At what biaxial strain in the (0001) plane does CuAu5Sn6 (P-3m1) arrive at a density of 10.619 g/cm³, give or take 0.009 g/cm³? The search below answers this with SevenNet-l3i5 calculations in SevenNet. Runs are available at -1.6, -0.8, 0, +0.8 and +1.6 % and at no other settings.

A first calculation at 0 % yields 10.550 g/cm³. So far the result is too low. Physics offers a guide here: stretching a crystal usually lowers its density. Following that hint, the next run uses -0.8 % and yields 10.599 g/cm³. Heading the right way but not yet far enough, the search pushes on to -1.6 %, where the result is 10.643 g/cm³. No available setting delivers the target of 10.619 g/cm³ within the tolerance. It lies between the results of the neighbouring settings -1.6 % and -0.8 %, of which -0.8 % is closer at 10.599 g/cm³. Drawing a straight line between those two results suggests the target would be met at around -1.16 %.